### Crystals that contain gold screened for bulk modulus

To identify a crystal with a bulk modulus of 85.4 GPa (tolerance 6.0 GPa) among 10 crystals that contain gold, candidates were calculated sequentially with PBE in VASP.

Values of volume per atom for each candidate, from earlier calculations, are listed below.

| candidate | volume per atom (Å³) |
|---|---|
| ScGaAu2S4 (P-3m1) | 22.0 |
| AuPd (P4/mmm) | 16.5 |
| Ni2AuSn (Heusler) | 14.9 |
| Al2Au (antifluorite) | 18.5 |
| AgAu (R-3m) | 17.8 |
| CsRbAu2 (Heusler) | 39.6 |
| YAu (CsCl type) | 23.4 |
| AuPt (R-3m) | 16.7 |
| CsRbAu2 (P4/mmm) | 39.3 |
| KAuSeO6 (P312) | 15.4 |

In earlier results for crystals that contain gold, volume per atom and bulk modulus mostly change in opposite directions. Candidates are chosen accordingly.

1. AuPt is calculated first and gives 191.8 GPa.
2. Too high. Moving to a larger volume per atom, the next run is CsRbAu2 (P4/mmm) (volume per atom 39.3 Å³), with a result of 11.2 GPa.
3. Below target. Next is YAu, with a smaller volume per atom (23.4 Å³). Result: 85.3 GPa.

The crystal therefore matches the target, and no further candidates are needed.